# A target maximum zone-centre phonon frequency without LO shift among crystals of two elements

We calculate the maximum zone-centre phonon frequency without LO shift of 16 crystals of two elements one by one with HSE06 in the unnamed plane-wave code until one reaches 690.54 cm⁻¹ within 40.00 cm⁻¹.

For all candidates, the mean atomic mass is known in advance, as the following table shows.

\begin{tabular}{lr}
\hline
candidate & mean atomic mass (u) \\
\hline
Nb2Ru (I4/mmm) & 95.6 \\
HgTe (P3\_221) & 164.1 \\
Nb2O5 (C2/m) & 38.0 \\
BN (wurtzite) & 12.4 \\
WO3 (P4/ncc) & 58.0 \\
Ti3Sn (Cu3Au type) & 65.6 \\
VMo (CsCl type) & 73.4 \\
Li3N (ReO3 type) & 8.7 \\
MoN (P6\_3/mmc) & 55.0 \\
Y4O (Pm-3m) & 74.3 \\
Ru3Ge (P6\_3/mmc) & 94.0 \\
NbGe2 (I4/mmm) & 79.4 \\
Al2Cu (I4/mcm) & 39.2 \\
VPt (Pmma) & 123.0 \\
Ti2V (Cmcm) & 48.9 \\
Al3Au5 (Cmmm) & 133.2 \\
\hline
\end{tabular}

Earlier results for crystals of two elements show that those with a higher mean atomic mass mostly have a lower maximum zone-centre phonon frequency without LO shift. This guides the choice of candidates.

1. We calculate VPt first and obtain 253.14 cm⁻¹.
2. This is too low, so we turn to a crystal with a lower mean atomic mass: Ti3Sn, with 65.6 u, which gives 259.06 cm⁻¹.
3. To bring the result up, we take a crystal with a lower mean atomic mass, namely Li3N at 8.7 u. Its result is 687.84 cm⁻¹.

The value lies within the tolerance, so this is the crystal in question and no further candidates need checking.